In this search, the setting that changes is the pressure, and the goal is a Young's modulus of 549.6 GPa for Ru (hcp), within 2.0 GPa. All runs use PBEsol in VASP. The calculations can only be carried out at a fixed set of settings, namely 0, 3, 6 and 9 GPa.

The first run, at 0 GPa, gives 534.8 GPa. The first run already used a setting at one end of the available range, and its result came out too low. That leaves only settings on one side to try, so the next run uses 6 GPa. It gives 566.8 GPa. A straight line through the last two runs reaches the target at about 2.8 GPa. The nearest available setting is 3 GPa, which gives 550.9 GPa. The target of 549.6 GPa has now been reached closely enough, and the search finishes after three runs.

Here are the same runs again, set out in a table in the sequence in which they were done.

```
pressure (GPa)	Young's modulus (GPa)
0	534.8
6	566.8
3	550.9
```